# Crystals of space group C2/c that contain oxygen: a search by transverse speed of sound

Using MACE-MPA-0 in MACE 0.3.16, I calculate the transverse speed of sound of 9 crystals of space group C2/c that contain oxygen one by one until one comes to 3.22 km/s, within 0.09 km/s.

For each candidate, the mean nearest-neighbour distance is known from earlier work, and I collect the values in the following table.

| candidate | mean nearest-neighbour distance (Å) |
|---|---|
| ScGaO3 | 1.8816 |
| CaAg2O2 | 2.1346 |
| BaCuAgO2 | 2.0582 |
| GeSnO3 | 1.8537 |
| YScSi2O7 | 1.7388 |
| NbAg3O4 | 2.0035 |
| MgTiO3 | 1.8572 |
| Zr2HfO | 2.2602 |
| NaLiAg2O2 | 2.1155 |

I choose the candidates using a trend from earlier results: among crystals of space group C2/c that contain oxygen, the transverse speed of sound is mostly lower where the mean nearest-neighbour distance is larger.

Starting with MgTiO3, I find 3.62 km/s.

Too high. The next candidate should have a larger mean nearest-neighbour distance, so I pick ScGaO3 (1.8816 Å), which gives 3.20 km/s.

The result for ScGaO3 is 3.20 km/s, which meets the target. I stop here after two runs.